At what share of Nb replaced by W does the lattice parameter a of NbO (Pm-3m) reach 4.177 Å, to within 0.002 Å? This question is addressed here by calculations with HISS in the unnamed plane-wave code. The set of settings at which calculations were possible is limited to 0, 4.17, 8.33 and 16.67 %.

Calculated at 0 %, the value is 4.191 Å. A value that is too high at an extreme setting leaves only one direction open. Accordingly, 4.17 % was examined next, and it gave 4.187 Å. A straight line through the preceding two runs meets the target at approximately 14.6 %. Since 16.67 % is the nearest setting available, the calculation is made there, giving 4.174 Å. Between 4.17 % and 16.67 % the value passes through the target. A calculation at 8.33 %, inside this range, gives 4.182 Å. No available setting meets the target. The target of 4.177 Å lies between the results for the neighbouring settings 8.33 % and 16.67 %, yet neither result falls within the tolerance. The closer of the two is 16.67 %, with 4.174 Å. Linear interpolation between them reaches the target at approximately 13.5 %.